Using PBE in CP2K, we looked for the strain along [010] under uniaxial stress at which the mean nearest-neighbour distance of TiMo (Cmmm) equals 2.6958 Å to within 0.0010 Å. Runs are only possible at the following settings: -2.4, -1.6, -0.8 and 0 %.

Starting from -1.6 %, the result is 2.6862 Å. Since the value is too low and one point alone gives no direction, we try 0 % next, which yields 2.6694 Å. A straight line through the last two runs reaches the target at about -2.51 %. The nearest available setting is -2.4 %, and it gives 2.6952 Å. With that, the result sits within the tolerance of the target, and the search closes after three runs.